At which share of Zr replaced by Sn does the lattice parameter a of Zr3GeO8 (I-42m) come to 4.981 Å, within 0.002 Å? The following runs with PBEsol in GPAW settle this. In this workflow the setting can take the values 0, 33.3, 66.7 and 100 % and nothing in between.

The first run, at 0 %, gives 4.994 Å. With the first result too high and the first setting already at the edge of the range, there is only one direction left to search. Running 66.7 % next gives 4.980 Å. The result is within the tolerance, which ends the search.